# Screening of crystals that contain aluminium for effective hole mass

The aim is to find, among 11 crystals that contain aluminium, one with an effective hole mass of 0.50 mₑ to within 0.10 mₑ. Candidates are calculated one after another using PBE+D4 in CP2K. Before these calculations, all structures had been relaxed using PBE.

Each candidate's minimum direct gap, from earlier calculations, appears in the table below.

```
candidate	structure	minimum direct gap (eV)
Al2GaInO6	Cm	2.6
GaAlAs2	P3m1	0.7
Al4SbAs2P	Pmm2	0.8
Al2Ga5InN8	Cm	1.6
Al2GaAs2P	Imm2	1.5
Al4Ga4As3P5	Cm	1.3
Al5Sb2As3	Imm2	0.8
AlGa2InO6	Cm	1.7
AlGa5N6	R3	2.1
AlGa5As6	R3	0.4
Al2Ga5InP8	Cm	1.2
```

Among crystals that contain aluminium, a larger minimum direct gap has mostly gone with a larger effective hole mass in earlier results. The choice of candidate follows this.

As a starting point, Al2GaInO6 is calculated, giving an effective hole mass of 3.54 mₑ. Since the result exceeds the target, the next candidate is Al2GaAs2P, with a smaller minimum direct gap of 1.5 eV. Its result is 0.22 mₑ. A linear estimate puts the target at a minimum direct gap of about 1.6 eV. Of the remaining crystals, Al2Ga5InN8 is nearest, at 1.6 eV, and it yields 0.57 mₑ. With this value inside the tolerance, the search is complete after three runs.